The aim is to establish the biaxial strain in the (010) plane for which the band gap of YInN2 (P2_1/m) lies within 0.020 eV of 0.294 eV. To this end, runs at several settings were made with PBE in SIESTA. The crystal structures had previously been relaxed with r2SCAN, and these calculations were made on the relaxed structures. Calculations can be performed only at the following settings: -1.5, 0, +1.5 and +3 %.

Starting at −1.5 %, one obtains 0.789 eV. The first run used a setting at one end of the available range, and its result was too high. Only settings on one side therefore remain, and the next run uses +1.5 %, which gives 0.526 eV. A linear estimate from the last two results places the target near +4.1 %. The run is therefore made at +3 %, the closest setting available, and yields 0.307 eV. The deviation from the target is within the tolerance, and the search ends here.